The aim is a volume per atom of 22.4 Å³ for Cu2ZnSnSe4 (I-42m), within 0.1 Å³, by changing the biaxial strain in the (001) plane. Each setting was calculated with PBEsol, using VASP 6.6.1. Since the calculations can only be done at -1.6, -0.8, 0, +0.8 and +1.6 %, the question really comes down to which of these settings gets closest.

A first run at 0 % gives 22.7 Å³.

The current result is too high, and stretching a crystal usually gives it more volume. Putting those two together, the next setting to try was −0.8 %. It gave 22.6 Å³.

From the last two runs, a linear estimate gives about −2.40 %. Taking the nearest available setting, −1.6 %, the result is 22.4 Å³.

This is close enough to the target of 22.4 Å³, and the search ends after three runs.